Crystals of space group Cm: selection by Young's modulus

Which of 11 crystals of space group Cm has a Young's modulus of 40.69 GPa, within 5.00 GPa? The Young's modulus is calculated with SevenNet-l3i5 in SevenNet 0.13.0, one candidate at a time. The mean nearest-neighbour distance of every candidate is known from previous calculations and is tabulated as follows.

```json
[
  {"candidate": "MgZnAl4O8", "mean nearest-neighbour distance (Å)": 1.91},
  {"candidate": "AlGa4SbAs2P2", "mean nearest-neighbour distance (Å)": 2.44},
  {"candidate": "Al2Ga2InAs5", "mean nearest-neighbour distance (Å)": 2.50},
  {"candidate": "AlGa3In2N6", "mean nearest-neighbour distance (Å)": 1.98},
  {"candidate": "Mg2Zn2Cd2S5O", "mean nearest-neighbour distance (Å)": 2.32},
  {"candidate": "Al3GaInAs5", "mean nearest-neighbour distance (Å)": 2.50},
  {"candidate": "ScAlIn2N4", "mean nearest-neighbour distance (Å)": 2.01},
  {"candidate": "Al4InSb5", "mean nearest-neighbour distance (Å)": 2.71},
  {"candidate": "Na4SiGeO6", "mean nearest-neighbour distance (Å)": 1.90},
  {"candidate": "AlGaInAs3", "mean nearest-neighbour distance (Å)": 2.52},
  {"candidate": "Na4SiGeS6", "mean nearest-neighbour distance (Å)": 2.38}
]
```

Within crystals of space group Cm, earlier data show that crystals with a larger mean nearest-neighbour distance mostly have a lower Young's modulus. This is used to direct the search.

1. The calculation for AlGa3In2N6, the first candidate, gives a Young's modulus of 195.44 GPa.
2. Since the result is too high, Al4InSb5 is chosen next for its larger mean nearest-neighbour distance of 2.71 Å. The result is 42.96 GPa.

This crystal fulfils the requirement. No further candidates are examined.